The aim here is to find the share of Br replaced by I that gives CsPbBr3 (cubic perovskite) a volume per atom of 41.6 Å³, within 0.5 Å³. I ran the calculations with r2SCAN in the unnamed code. Runs can be done at 0, 16.7, 66.7, 83.3 and 100 % and at no other setting.

My first run was at 16.7 %. It gave 43.3 Å³.

The result lies above the target, but one run says nothing about the direction, so I added a run at 66.7 %. That gave 47.8 Å³.

This took the value further from the target. I went the other way, to 0 %, and got 41.9 Å³.

Since this lies within the tolerance, no further runs were needed. The search took three runs in total.

Here is the complete list of runs, in the sequence in which I made them:

| share replaced (%) | volume per atom (Å³) |
|---|---|
| 16.7 | 43.3 |
| 66.7 | 47.8 |
| 0 | 41.9 |